This section searches 13 crystals of four elements for a band gap of 2.2 eV within 0.1 eV. Each candidate is calculated in turn with RPBE in GPAW. We use crystal structures that were relaxed beforehand with PBE.

We start from the known mean atomic mass of the candidates, listed below.

```
candidate            mean atomic mass (u)
ZrAl2PbO6 (R32)                     44.84
Ba2NbAlO6 (Pmm2)                    49.05
NaLaSeO (R3m)                       64.22
SrTi2PbO6 (Cmcm)                    48.65
HfTiNi2Sn2 (Pmn2_1)                 96.86
Ge8Te3Se3S2 (Pmm2)                  79.05
La2AlFeO6 (P4/mmm)                  45.66
Ta3Nb3HgSn (R3)                    142.61
Mg2SiGeO6 (R3)                      24.53
ZnPbSeS (R3m)                       95.90
GeSb2Te2Se2 (Imm2)                 104.18
Cu12SiGeSn2 (Fmm2)                  68.79
GaInAsN (P3m1)                      68.37
```

Among crystals of four elements, a higher mean atomic mass mostly goes with a smaller band gap, according to earlier results. The search uses this to pick the next candidate.

We begin with Ta3Nb3HgSn, which gives 0.0 eV. Since the result is too low, the next candidate has a lower mean atomic mass. We choose ZnPbSeS (95.90 u) and obtain 1.2 eV. From a linear estimate through the last two results, the target lies at a mean atomic mass of about 56.97 u. The closest remaining crystal, NaLaSeO (64.22 u), gives 2.3 eV. This crystal meets the target of 2.2 eV, and the search stops.